It is asked at which strain along [100] under uniaxial stress the volume per atom of TaNbCN (Pm) reaches 13.227 Å³, within 0.010 Å³. The question is answered by calculations with PBEsol in Quantum ESPRESSO 7.5. The settings open to calculation are restricted to -3, -1.5, 0, +1.5 and +3 %.

A value of 13.294 Å³ results from the first run, at 0 %.

The value obtained so far is too high. Since stretching a crystal usually gives it more volume, the next run is made at −1.5 %, which gives 13.233 Å³. Since this falls within the tolerance, the search is complete, two runs having been made.